Tuning the mean nearest-neighbour distance of Cd3HgPd3Sn (Pm) by biaxial strain in the (100) plane

For Cd3HgPd3Sn (Pm), the biaxial strain in the (100) plane is sought that gives a mean nearest-neighbour distance of 2.8091 Å to within 0.0020 Å. Each setting is evaluated with PBE in VASP. Because the runs were restricted to -2, -1, 0, +1 and +2 %, intermediate settings are not considered here.

At 0 %, the initial calculation yields 2.7938 Å. Given that stretching a crystal usually moves its atoms apart, and that the present value is too low, the setting +1 % follows. Its result is 2.8055 Å. The last step moved in the right direction but not far enough. A run further on, at +2 %, gives 2.8101 Å. That value is acceptable, and the search is complete. By interpolation between the runs, the value of exactly 2.8091 Å corresponds to about +1.78 %.